Calculations with r2SCAN in the unnamed plane-wave code are used to track down the isotropic strain at which the band gap of GaN (wurtzite) comes to 1.60 eV, allowing a margin of 0.03 eV. Because runs can only be performed at -1.95, -0.87, -0.69, 0, +0.86, +2.28, +3.74, +4.11 and +5.67 %, the question comes down to choosing among these settings.

The first run, at 0 %, gives 2.35 eV. The result lies above the target. To find out which way to go, a second run is made at +0.86 %, and it gives 2.17 eV. A linear estimate from the last two runs points to roughly +3.58 %, so the next run uses the nearest available setting, +3.74 %, and yields 1.59 eV. That falls inside the tolerance, which brings the search to a close.